One candidate at a time, the density is calculated with PBE in GPAW 26.7.0 until one of 15 crystals that contain silicon gives 6.2 g/cm³ within 0.2 g/cm³. Known in advance for all candidates: the mean atomic mass.

| candidate | mean atomic mass (u) |
|---|---|
| Si2Sn (Imma) | 58.3 |
| MgSiN2 (I-42d) | 20.1 |
| V2SiGe (Pmmm) | 50.6 |
| LaLuRu6Si4 (P6/mmm) | 86.1 |
| ZnSiN2 (P2_1/c) | 30.4 |
| ZrV2Si6 (C222) | 40.2 |
| TiVSi4 (P2/c) | 35.2 |
| ZrNbRu2Si2 (Pm) | 73.7 |
| Ti2PdPtSiGe (P-4m2) | 83.0 |
| LiFe6SiGe3 (R3m) | 53.5 |
| SiSb (rock salt) | 74.9 |
| ZrHfSi2 (Cmmm) | 81.5 |
| SiGe2C2 (Cm) | 39.5 |
| Si3Sn2C5 (Cm) | 38.2 |
| Si3Pb2C5 (P3m1) | 55.9 |

Among crystals that contain silicon, those with a higher mean atomic mass have mostly had a higher density in earlier results. The choice follows this trend.

1. Run 1: LaLuRu6Si4. Result 8.7 g/cm³.
2. A lower mean atomic mass should lower the result. Candidate Si3Pb2C5 (55.9 u) gives 6.8 g/cm³.
3. Linear estimate from the last two results: mean atomic mass about 46.4 u. Closest remaining candidate V2SiGe (50.6 u) gives 6.1 g/cm³.

This crystal meets the target within tolerance, found after three runs. End of search.